Identification of a crystal with a specified surface energy among films that contain lead

The aim is to identify, among 15 films that contain lead, one with a surface energy of 0.335 J/m² within 0.040 J/m². The candidates are calculated one after the other with r2SCAN+rVV10 in the unnamed plane-wave code. Values of the mean nearest-neighbour distance are available from earlier calculations for all candidates and are summarised in the following table.

| candidate | crystal structure | film | mean nearest-neighbour distance (Å) |
|---|---|---|---|
| SnPbSeS(11-20) | R3m | 8.5 Å | 2.686 |
| PbSe2(100) | I4/mcm | 9.6 Å | 2.610 |
| CdPbTe2(11-20) | R-3m | 11.2 Å | 2.948 |
| Pb7SeS6(110) | C2/m | 8.3 Å | 2.711 |
| CdPbSeS(11-20) | R3m | 6.3 Å | 2.606 |
| SiGe2Pb3C6(10-10) | P31m | 10.4 Å | 1.982 |
| Ca2PbO4(010) | Pbam | 19.8 Å | 2.205 |
| RbPb2AsBr2(11-20) | P-6m2 | 4.3 Å | 2.957 |
| Si3PbC4(11-20) | P3m1 | 6.5 Å | 1.802 |
| SnPb2Te2Se(10-10) | P-3m1 | 15.7 Å | 2.995 |
| PbTe(110) | rock salt | 13.5 Å | 3.075 |
| Ti3Pb2O8(110) | C2/m | 5.3 Å | 1.920 |
| Si2Pb3C(100) | I-4m2 | 6.2 Å | 2.405 |
| MoPbO4(001) | I4_1/a | 12.3 Å | 1.893 |
| Sn3PbO8(010) | Cmmm | 10.4 Å | 2.034 |

Earlier results for films that contain lead show that those with a larger mean nearest-neighbour distance mostly have a lower surface energy. This is used to guide the choice of candidates.

The calculation is first performed for CdPbSeS(11-20), yielding a surface energy of 0.449 J/m².

To lower the result, a crystal with a larger mean nearest-neighbour distance is required, and SnPbSeS(11-20), with 2.686 Å, is selected. It gives 0.328 J/m².

Since this value lies within the tolerance, the crystal is identified as the one that was sought, two runs having been made in all.